Screening crystals of space group P3m1 that contain phosphorus for a chosen effective hole mass

We seek a crystal among 10 crystals of space group P3m1 that contain phosphorus with an effective hole mass of 0.18 mₑ, within 0.01 mₑ. The effective hole mass is computed for one candidate at a time. The calculations use LDA in SIESTA 5.4.2. The crystal structures were relaxed beforehand with PBEsol.

The table gives the minimum direct gap for each candidate. These values come from earlier calculations.

<table>
<tr><th>candidate</th><th>minimum direct gap (eV)</th></tr>
<tr><td>GaInP2</td><td>0.573</td></tr>
<tr><td>AlB3P2N2</td><td>1.155</td></tr>
<tr><td>GaIn2P3</td><td>0.531</td></tr>
<tr><td>AlInP2</td><td>1.607</td></tr>
<tr><td>Ga2BP3</td><td>0.928</td></tr>
<tr><td>AlGa5P6</td><td>1.334</td></tr>
<tr><td>Ga2InP3</td><td>0.881</td></tr>
<tr><td>AlGaInP3</td><td>1.002</td></tr>
<tr><td>AlGa2P3</td><td>1.843</td></tr>
<tr><td>AlGaIn4P6</td><td>0.609</td></tr>
</table>

Earlier results for crystals of space group P3m1 that contain phosphorus show a pattern. Those with a larger minimum direct gap mostly have a larger effective hole mass. This guides the choice.

The first candidate is AlGaIn4P6. Its effective hole mass comes out as 0.20 mₑ.

This is too high. So a crystal with a smaller minimum direct gap comes next. That is GaIn2P3, with a minimum direct gap of 0.531 eV. It gives 0.14 mₑ.

The result lies below the target. So we move to a larger minimum direct gap. GaInP2, with 0.573 eV, gives 0.17 mₑ.

This crystal meets the target of 0.18 mₑ. The search stops here.